Strain along [001] under uniaxial stress required for a given density in ZrHf2TiO8 (Cm)

At what strain along [001] under uniaxial stress does the density of ZrHf2TiO8 (Cm) come to 6.437 g/cm³, within 0.005 g/cm³? Calculations with PBEsol in VASP 6.6.1 answer this. Results are available solely for -1.5, 0, +1.5 and +3 %.

The first run, at 0 %, gives 6.504 g/cm³.

The value so far is too high. Since stretching a crystal usually lowers its density, the next run uses +1.5 %, which gives 6.472 g/cm³.

A linear estimate places the target at about +3.1 %. The run at the nearest setting, +3 %, yields 6.435 g/cm³.

As this lies within the tolerance, no further runs are needed. The search took three runs.